ZrHfCl8 (P2): mean nearest-neighbour distance as a function of share of Cl replaced by Br

Calculations with optB88-vdW, performed in CP2K, were used to establish at which share of Cl replaced by Br the mean nearest-neighbour distance of ZrHfCl8 (P2) came to 2.3974 Å within a tolerance of 0.0080 Å. Only the settings 0, 37.5, 50, 87.5 and 100 % were accessible to the calculations.

The search began at 87.5 %, where the result was 2.5364 Å. The value was above the target. To establish the direction of change, a second run was made at 37.5 %, and it gave 2.4417 Å.

A linear estimate put the target at approximately 14 %. The closest setting that could be used was 0 %, where the result was 2.3936 Å. The value was within the tolerance, so the search concluded after three runs.

The runs described above are listed below in the order in which they were made.

<table>
<tr><th>share replaced (%)</th><th>mean nearest-neighbour distance (Å)</th></tr>
<tr><td>87.5</td><td>2.5364</td></tr>
<tr><td>37.5</td><td>2.4417</td></tr>
<tr><td>0</td><td>2.3936</td></tr>
</table>